Searching among crystals that contain cadmium for a particular maximum zone-centre phonon frequency without LO shift

I had 9 crystals that contain cadmium and wanted one with a maximum zone-centre phonon frequency without LO shift of 451.86 cm⁻¹, give or take 20.00 cm⁻¹. Using MACE-MPA-0 in MACE 0.3.16, I calculated the maximum zone-centre phonon frequency without LO shift for one candidate after another.

For each candidate, the mean nearest-neighbour distance is known from earlier calculations. Here are the values.

```
candidate           mean nearest-neighbour distance (Å)
ThCd2 (P6/mmm)                                     3.09
CdCu3Sn2O8 (Imm2)                                  2.03
Zn4CdAu2Pt (R-3m)                                  2.67
TlCd3 (R-3m)                                       3.16
Cd5PbTe5Se (P3m1)                                  2.86
Zn3CdO4 (P-43m)                                    2.04
Na2CdSiO4 (C222_1)                                 1.89
ZnCdTe2 (P3m1)                                     2.74
MgCd2Sn3O6 (P3m1)                                  2.20
```

To pick the next candidate, I leaned on a pattern seen in earlier results for crystals that contain cadmium: where the mean nearest-neighbour distance is larger, the maximum zone-centre phonon frequency without LO shift is mostly lower.

I started with CdCu3Sn2O8, which gives 623.17 cm⁻¹. The value is too high, so the next candidate has a larger mean nearest-neighbour distance: Zn3CdO4, at 2.04 Å, giving 488.59 cm⁻¹. The result is above the target, so I picked MgCd2Sn3O6, whose mean nearest-neighbour distance is larger at 2.20 Å. It gives 446.67 cm⁻¹. So this is the crystal the search was meant to find.